## Finding the strain along [100] under uniaxial stress at which TiTa2CrW2 (C2/m) reaches a target density

The goal is to find the strain along [100] under uniaxial stress that brings the density of TiTa2CrW2 (C2/m) to 13.984 g/cm³, with a tolerance of 0.004 g/cm³. Each run is a SevenNet-l3i5 calculation in SevenNet. The available runs cover 0, +1.2, +2.4 and +3.6 %, and no other settings.

We start at 0 % and get 14.009 g/cm³. At this point the result is too high, and stretching a crystal usually lowers its density. The search therefore continues with +2.4 %, which yields 13.954 g/cm³.

From a straight line through the last two points, the target should lie near +1.1 %. The closest setting we can use is +1.2 %, and there the result is 13.984 g/cm³. This is within the tolerance, so the search ends here.

To keep track, every run mentioned above is listed here in the order in which it was made.

| strain (%) | density (g/cm³) |
|---|---|
| 0 | 14.009 |
| 2.4 | 13.954 |
| 1.2 | 13.984 |